Among 12 crystals of space group R-3m, we search for one with a volume per atom of 28.228 Å³ within 0.700 Å³, calculating each candidate separately with MACE-MPA-0 in MACE 0.3.16. We start from the mean atomic mass, which is known for all candidates:

```
candidate	mean atomic mass (u)
ZrHgN2	79.96
Ti2AsC	45.67
CdHg4Te4Se	150.41
HfTiCN	63.09
GeC	42.32
Mg2Pt3O8	58.60
Zr5C2O3	52.81
Al2FeCo4Mo	55.19
Ta5Al2C3	99.47
Sn2TeS	99.27
RbIrS2	85.45
Mg4HgO5	37.78
```

To guide the choice, we use a trend from earlier results for crystals of space group R-3m: those with a higher mean atomic mass mostly have a larger volume per atom.

A first calculation on GeC returns 12.860 Å³.

Too low, then. Next is Ta5Al2C3, whose mean atomic mass of 99.47 u is higher, and it yields 13.639 Å³.

To bring the value up, the next candidate has a higher mean atomic mass: CdHg4Te4Se (150.41 u). It returns 28.467 Å³.

With this crystal the search ends after three runs.